Screening crystals that contain hafnium by Young's modulus

The search covers 12 crystals that contain hafnium and looks for a Young's modulus of 412.0 GPa ± 10.0 GPa. Each candidate gets its own PET-OMAD-S calculation in UPET 0.3.1.

Earlier calculations give the volume per atom of each candidate:

```
candidate  structure  volume per atom (Å³)
Zr3HfN4        P-3m1                  11.6
HfNb3C4        P-43m                  14.2
HfMo2CN2        P3m1                  10.5
HfTa2CN2        P3m1                  11.0
HfTi4CN4         R3m                   9.9
ZrHfAu4         C2/m                  18.1
Hf2Ru5N7        C2/m                   9.9
HfPdRuSi2      I-4m2                  15.1
MgHf2B6         R-3m                   9.7
HfS2          P2_1/c                  19.4
Hf3CN            R3m                  14.1
ZrHf3Mo8         R3m                  17.6
```

Among crystals that contain hafnium, earlier results show that a larger volume per atom mostly goes with a lower Young's modulus. This guides the choice.

We start with Hf3CN. Its Young's modulus comes out as 258.5 GPa. That is too low, so the next candidate has a smaller volume per atom: MgHf2B6, at 9.7 Å³. It gives 431.8 GPa. The result exceeds the target. We move to a larger volume per atom and pick HfMo2CN2 (10.5 Å³), which gives 267.2 GPa. The result falls short of the target. We move to a smaller volume per atom and pick HfTi4CN4 (9.9 Å³), which gives 406.0 GPa. This crystal is the one the search looks for, and the search ends after four runs.